# Searching crystals of space group Pm for a chosen Young's modulus

This example searches 11 crystals of space group Pm for a Young's modulus of 98.24 GPa, within 10.00 GPa. Using UPET with PET-OMAD-S+D3(BJ), we calculate the candidates one by one. The following table shows the volume per atom of the candidates, as found in earlier calculations.

```
candidate     volume per atom (Å³)
ZrSi7C8                     10.836
HfSi2GeO8                    9.220
ZnCd3Te2Se2                 28.517
Al3GaSb2As2                 24.884
Al3GaInAs5                  23.146
Si7PbC8                     10.982
Si7SnC8                     10.792
W2Mo2Te5SeS2                20.886
Si7GeC8                     10.351
Mg3Zn2Cd3S8                 21.801
Mo4Te3Se2S3                 19.406
```

Among crystals of space group Pm, earlier results show a general pattern: where the volume per atom is larger, the Young's modulus is mostly lower. This helps guide the search. First we calculate Si7PbC8 and obtain 337.57 GPa. This is too high, so a crystal with a larger volume per atom comes next: Al3GaInAs5, with 23.146 Å³. It gives 85.14 GPa. A straight line through the last two results puts the target at a volume per atom of about 22.515 Å³. Of the remaining candidates, Mg3Zn2Cd3S8 comes nearest, with 21.801 Å³, and gives 50.76 GPa. The rule of thumb does not hold for Mg3Zn2Cd3S8, whose result lies further from the target. Clearly more than the volume per atom counts here, and we continue. As the value falls short of the target, a crystal with a smaller volume per atom is chosen next. This is Mo4Te3Se2S3, at 19.406 Å³, and the result is 96.56 GPa. Since the result lies within the tolerance of the target, this is the crystal we were searching for.